The aim is to find, among 12 films that contain phosphorus, a crystal whose ionisation energy is 5.37 eV within 0.07 eV. We use HSE06 in VASP and calculate one candidate at a time. Structure relaxation had been done separately, with PBEsol. The table below lists the band gap of each candidate, taken from earlier calculations.

| candidate | crystal structure | film | band gap (eV) |
|---|---|---|---|
| AlGa4As3P2(11-20) | R3m | 7.9 Å | 1.7 |
| Ti2Rh2AsP(110) | – | 8 Å, P at the surface | 0.6 |
| AlGa2In2P5(010) | Imm2 | 4.0 Å | 2.5 |
| Al3P2N(11-20) | P3m1 | 7.2 Å | 2.3 |
| AlBP2(11-20) | R3m | 7.0 Å | 1.5 |
| YInP2(110) | – | 8 Å, Y at the surface | 1.1 |
| ThHfAg2P2O2(100) | – | 8 Å, Hf at the surface | 0.8 |
| AlGaInP3(11-20) | P3m1 | 4.0 Å | 2.7 |
| Al3In2P5(11-20) | R3m | 8.0 Å | 2.0 |
| GaTlAsP(11-20) | R3m | 8.3 Å | 1.5 |
| In3SbP2(11-20) | P3m1 | 6.5 Å | 1.0 |
| Al4SbAs2P(010) | Cm | 4.1 Å | 2.5 |

Earlier work on films that contain phosphorus shows that their ionisation energies mostly grow with their band gaps, so the band gap of a candidate is a fair guide to its ionisation energy.

1. Our first choice is ThHfAg2P2O2(100), with a result of 4.27 eV.
2. We need a higher value, so we choose Al3In2P5(11-20) with its larger band gap of 2.0 eV. It gives 5.98 eV.
3. A straight line through the last two results puts the target at a band gap of about 1.6 eV. Of the crystals left, AlGa4As3P2(11-20) comes nearest, at 1.7 eV, and gives 5.60 eV.
4. We need a lower value, so we choose AlBP2(11-20) with its smaller band gap of 1.5 eV. It gives 5.84 eV.
5. The rule of thumb fails for AlBP2(11-20), whose result lies further from the target. So the band gap is only part of the story, and we go on. Since the value is too high, we move to In3SbP2(11-20), which has a smaller band gap (1.0 eV). The result is 5.38 eV.

So this is the crystal that matches the target of 5.37 eV, and the search ends.